Finding the right biaxial strain in the plane normal to [001] for a target pressure in GaSb (zinc blende)

For GaSb (zinc blende), I searched for the biaxial strain in the plane normal to [001] that sets its pressure to 0.35 GPa, within 0.09 GPa, using r2SCAN in the unnamed plane-wave code. The settings available to me were limited to -3, -2.5, -2, -1.5, -1 and −0.5 %.

The first calculation, at −1.5 %, comes out at 0.97 GPa. So far the value was too high. It is well established that stretching a crystal lowers the pressure in it, so the next setting to try was −1 %, and it gave 0.64 GPa. Drawing a straight line through the last two results, I expect the target near −0.56 %. I ran the closest available setting, −0.5 %, and got 0.32 GPa. This is within the tolerance, so the search is over.

Laid out in one place, and in the order in which they were made, the runs look like this.

| strain (%) | pressure (GPa) |
|---|---|
| −1.5 | 0.97 |
| −1 | 0.64 |
| −0.5 | 0.32 |